Among 9 crystals that contain potassium, one with a Young's modulus of 70.06 GPa, within 2.00 GPa, is sought. Candidates are calculated one at a time with PBE in SIESTA 5.4.2. The following values of mean nearest-neighbour distance for the candidates come from earlier calculations.

\begin{tabular}{lrr}
\hline
candidate & structure & mean nearest-neighbour distance (Å) \\
\hline
K2AgAuO4 & P-1 & 2.1851 \\
KTlI2 & P-3m1 & 3.5425 \\
KAuO2 & P2\_1/c & 2.1860 \\
KTlCl2 & P-3m1 & 3.1797 \\
KH & rock salt & 2.8527 \\
KNa & CsCl type & 4.0687 \\
K2MgO2 & Immm & 2.3054 \\
K4HBr3 & Pm-3m & 3.2897 \\
K4H3Br & Pm-3m & 3.0860 \\
\hline
\end{tabular}

Among crystals that contain potassium, a larger mean nearest-neighbour distance mostly goes with a lower Young's modulus, according to earlier results. The choice of candidate follows this.

The first candidate is K2MgO2, and its Young's modulus comes out as 39.97 GPa. The value falls short, so the next candidate has a smaller mean nearest-neighbour distance: K2AgAuO4 (2.1851 Å), giving 69.14 GPa. It is therefore the crystal that was sought, and no further candidates need checking.